Calculations with r2SCAN, carried out in the unnamed code, are used to find the pressure at which TiC (rock salt) has an electron mean free path at 300 K of 24.46 nm, to within 0.20 nm. At settings other than 0, 3, 6 and 9 GPa, no runs could be done.

The calculation at 6 GPa serves as a starting point and gives 25.59 nm. Being too high, the result calls for a change of setting whose direction is not yet known. The run at 3 GPa gives 24.40 nm. This result is close enough to the target of 24.46 nm, so the search stops here, after two runs in total. A value of exactly 24.46 nm corresponds, by interpolation, to about 3.15 GPa.